At what pressure would the mean nearest-neighbour distance of RuSnAs2 (R3m) reach 2.430 Å, within 0.001 Å? Calculations with PBEsol in VASP were used to find out. Only a fixed set of settings was available for the simulations: 0, 0.5, 1 and 2 GPa.

At 0 GPa, the starting point, the result was 2.434 Å. With the current value too high, the search drew on a basic fact: pressure usually brings the atoms closer together. Following it, the next run was made at 0.5 GPa and gave 2.430 Å. This result fell within the tolerance, so no further runs were needed. In all, the search took two runs.